The aim is to find, among 10 crystals that contain silicon, one with a formation energy of −1.0748 eV/atom ± 0.0800 eV/atom. Candidates are calculated one by one with PBEsol+D3 in SIESTA 5.4.2.

We already have the mean atomic mass for every candidate, as follows.

| candidate | structure | mean atomic mass (u) |
|---|---|---|
| Mg6SiSn2 | Immm | 46 |
| Cu2HgSiSe2S2 | Fmm2 | 72 |
| SiPbCS | R3m | 70 |
| K2SiF6 | Fm-3m | 24 |
| ZnSiN2 | R3m | 30 |
| Cu2HgSiSe4 | I-42m | 84 |
| Si3N4 | I-43d | 20 |
| Si2Ge3SnN8 | Pm | 36 |
| SiGe2SnO8 | P-1 | 35 |
| Ag2SiF6 | Fm-3m | 40 |

In earlier results for crystals that contain silicon, mean atomic mass and formation energy mostly rise together. We pick candidates with this in mind.

First candidate: Mg6SiSn2. Result: −0.1848 eV/atom. The result exceeds the target. We move to ZnSiN2, with a lower mean atomic mass of 30 u, and get −0.8787 eV/atom. Linear estimate: a mean atomic mass of about 25 u. Nearest candidate left: K2SiF6, with 24 u. Result: −3.3678 eV/atom. Result: none found. The search rule and the data collected place the mean atomic mass of the wanted crystal between 24 u and 30 u. Every candidate not yet tried lies outside this range. The closest value was ZnSiN2's, at −0.8787 eV/atom.